Which of 9 crystals that contain yttrium has a formation energy of −1.746 eV/atom within 0.100 eV/atom? The formation energy is calculated with PBEsol in VASP, one candidate at a time. Values of mean nearest-neighbour distance for all candidates, taken from earlier calculations, are as follows.

```
candidate  structure  mean nearest-neighbour distance (Å)
YPb2          P6/mmm                               3.2169
Y4InCu3        Im-3m                               3.0487
Y4MgZnS8       F-43m                               2.5018
KYHf2S6         Amm2                               2.5692
YSc3InN5        Imm2                               2.2546
Ca2YRuO6        C2/m                               2.0509
YTi3N4         Pm-3m                               2.1944
YSc2InO6          R3                               2.1071
CeLu2YO6         R32                               2.1724
```

Since earlier results for crystals that contain yttrium show that a larger mean nearest-neighbour distance mostly goes with a higher formation energy, the choice follows this trend.

The first candidate, Y4InCu3, gives −0.250 eV/atom. This is too high, so a crystal with a smaller mean nearest-neighbour distance follows: Y4MgZnS8 (2.5018 Å), which gives −1.811 eV/atom. This crystal matches the target of −1.746 eV/atom within tolerance and is the one sought, found after two runs.